## The heat capacity at 300 K of crystals of two elements: selection of a crystal with the wanted value

From 9 crystals of two elements, a crystal with a heat capacity at 300 K of 19 J/(K·mol of atoms), within 1 J/(K·mol of atoms), is to be found. Candidates are calculated singly with PET-OMAD-S in UPET 0.3.1. From previous calculations, the volume per atom is available for each candidate. These values are given below.

```
candidate    structure  volume per atom (Å³)
PtAs2             Pa-3                17.917
LaPt2      cubic Laves                19.598
CsF          rock salt                26.275
InSb       zinc blende                34.598
ZrSi              Cmcm                17.284
TiBe         CsCl type                12.280
TiO2          I4_1/amd                11.295
CdSe       zinc blende                28.148
BaPd2      cubic Laves                20.741
```

For crystals of two elements, earlier calculations indicate that the heat capacity at 300 K is mostly higher where the volume per atom is larger. Candidates are selected with this in mind.

A heat capacity at 300 K of 26 J/(K·mol of atoms) is obtained for CsF, the first candidate.

Since the value is too high, TiO2 is calculated next for its smaller volume per atom of 11.295 Å³. The result is 19 J/(K·mol of atoms).

This crystal is therefore the one that was sought, and the search ends.